I looked for a crystal among 8 crystals of space group P4/mmm that contain carbon with a formation energy of −0.6340 eV/atom, give or take 0.0300 eV/atom. Each candidate was calculated in turn with PBE in ABINIT. The mean nearest-neighbour distance of each candidate is already known from earlier calculations, and I list it in the table below.

```
candidate  mean nearest-neighbour distance (Å)
TiInCN                                    2.24
TaNbC2                                    2.23
ZrInCN                                    2.32
TiTa3C4                                   2.19
Ti4CN3                                    2.12
CrInCN                                    2.26
HfTa3C4                                   2.24
Ta3NbC4                                   2.23
```

The choice follows a trend seen earlier among crystals of space group P4/mmm that contain carbon, where a larger mean nearest-neighbour distance mostly goes with a higher formation energy.

1. I started with TiInCN, which gives 0.1176 eV/atom.
2. That is too high, so next is a crystal with a smaller mean nearest-neighbour distance: TiTa3C4, with 2.19 Å. It gives −0.7507 eV/atom.
3. Since the result is below the target, I picked TaNbC2, with a larger mean nearest-neighbour distance of 2.23 Å. Its result is −0.6393 eV/atom.

That matches the target of −0.6340 eV/atom within the tolerance, so this crystal is the one, found after three runs.